The minimum direct gap of Rh2O3 (R-3c) depends on the biaxial strain in the (0001) plane, and the task is to find the setting at which it equals 0.77 eV within 0.02 eV. All calculations use PBEsol in SIESTA. The calculations are possible at the settings 0, +1, +2 and +3 % and at no others.

As a starting point, a run at 0 % yields 0.85 eV. The search began at one of the two extreme settings, and the value obtained there was too high. This leaves only the settings on a single side as options, and +2 % was run next. It gave 0.64 eV. A straight line through the last two results reaches the target at about +0.8 %. The nearest available setting is +1 %, which gives 0.76 eV. The value now agrees with the target of 0.77 eV within the tolerance, and the search is complete after three runs.